### Dependence of the strain normal to the plane of ZrHf3 (Pmm2) on biaxial strain in the (010) plane

This search addresses the biaxial strain in the (010) plane at which ZrHf3 (Pmm2) attains a strain normal to the plane of 0.656 % (tolerance 0.200 %), using UPET at the PET-OMat-S level. The search was confined to the discrete settings -2.4, -1.2, +1.2 and +2.4 %.

The first run, at -2.4 %, gives 1.599 %. +1.2 % was tried next, because the value so far was too high and a crystal that is stretched in a plane usually gets thinner across it. It gave -0.709 %. A straight line through the last two runs reaches the target at about -0.9 %. The nearest available setting, -1.2 %, gives 0.763 %. The target of 0.656 % is thus met within the tolerance, and no further runs were required.